Finding the strain along [010] under uniaxial stress that gives GaIn3Se4 (Cm) its target mean nearest-neighbour distance

This part of the work searches over strain along [010] under uniaxial stress for GaIn3Se4 (Cm) until its mean nearest-neighbour distance matches 2.5906 Å to within 0.0006 Å, using PBE+D3(BJ) calculations in the unnamed plane-wave code. We can carry out the calculations at 0, +1.2, +2.4 and +3.6 %, and at no other settings.

At 0 %, the starting point, the result is 2.5865 Å.
So far the result is too low. Since stretching a crystal usually moves its atoms apart, we moved to +1.2 % next, and that gave 2.5894 Å.
Since the last step was in the right direction but too short, we pushed on to +3.6 %, which gives 2.5952 Å.
Since the target falls between what we got at +1.2 % and at +3.6 %, the next run is at +2.4 %, between the two. The result is 2.5923 Å.
Settings +1.2 % and +2.4 % are neighbours, and the target of 2.5906 Å lies between their results, but neither result is within the tolerance. The closest is +1.2 %, with 2.5894 Å. A straight line between the two results reaches 2.5906 Å at about +1.7 %.